## PbSe (rock salt): finding the share of Pb replaced by Cd that gives a target mean nearest-neighbour distance

To find the share of Pb replaced by Cd at which PbSe (rock salt) has a mean nearest-neighbour distance of 3.02 Å, within 0.01 Å, a series of PET-OMat-S calculations was run in UPET 0.3.1. Only the settings 0, 25, 50, 75 and 100 % were available for the runs.

We start at 100 %, where the calculation yields 2.87 Å. The opening run sat at one end of the available settings, and the value it produced was too low. The remaining candidates all lie on one side, so 75 % comes next. Its result is 2.94 Å. A straight line through the last two runs reaches the target at about 46 %. The nearest available setting is 50 %, which gives 3.00 Å. Since the change was in the right direction but too small, the next calculation goes further, to 25 %, and gives 3.06 Å. Both neighbouring settings, 25 % and 50 %, miss the tolerance, although the target of 3.02 Å lies between their results. The search therefore reports 50 % as the closest, with 3.00 Å. Interpolating linearly between the two results gives an estimate of about 42 %.

For reference, the runs described so far are listed below in the order of calculation.

```
share replaced (%)  mean nearest-neighbour distance (Å)
100                                                2.87
75                                                 2.94
50                                                 3.00
25                                                 3.06
```